Goal: among 13 crystals of space group R3m, find one whose elastic constant C33 is 290.66 GPa within 10.00 GPa. Calculations use PET-MAD-S 1.6 in UPET, one crystal at a time.

Earlier calculations give the volume per atom of each candidate. They are listed below.

| candidate | volume per atom (Å³) |
|---|---|
| GaIn6Sb7 | 34.130 |
| GaIn3Sb4 | 33.502 |
| GeSn2C | 21.894 |
| Al2PN | 14.889 |
| Zn5Cd2Te7 | 30.335 |
| VWPC | 11.998 |
| TaWMoC2 | 12.015 |
| Al4P3N | 17.827 |
| ZnGeN2 | 11.524 |
| MgZn2BeS4 | 19.021 |
| In5Sb3PN | 28.799 |
| AlIn4N5 | 14.523 |
| MgZnSe2 | 24.490 |

Earlier results for crystals of space group R3m show that a larger volume per atom mostly goes with a lower elastic constant C33. This guides the choice. We calculate MgZn2BeS4 first and get 148.74 GPa. Too low. Next is ZnGeN2, whose volume per atom is smaller, at 11.524 Å³. The result is 326.26 GPa. Fitting a straight line to the last two results points to about 13.027 Å³ in volume per atom. Among those left, TaWMoC2 is nearest with 12.015 Å³. Its result is 441.37 GPa. The result for TaWMoC2 moved away from the target, against the rule of thumb. So the volume per atom is not all that counts. We continue. Since the result is too high, the next candidate has a larger volume per atom: Al4P3N, at 17.827 Å³, giving 223.22 GPa. From the last two results, a straight line gives about 16.030 Å³ for the volume per atom. We take Al2PN (14.889 Å³) and get 293.69 GPa. This crystal is the one we were looking for.